The question is at which pressure the lattice parameter c of ThLi2N2 (P-3) comes to 5.294 Å, within 0.008 Å. The runs use PBEsol in the unnamed code. Calculations can be done at 0, 3, 6 and 9 GPa and at no other setting.

Run 1 is at 0 GPa. It gives 5.457 Å. The value is too high. We know that pressure usually shortens the lattice parameters. So we move to 6 GPa. The result is 5.345 Å.

From the last two runs, a straight line puts the target at about 8.7 GPa. At 9 GPa, the closest setting, the run gives 5.296 Å. The target 5.294 Å is met within the tolerance. The search ends here.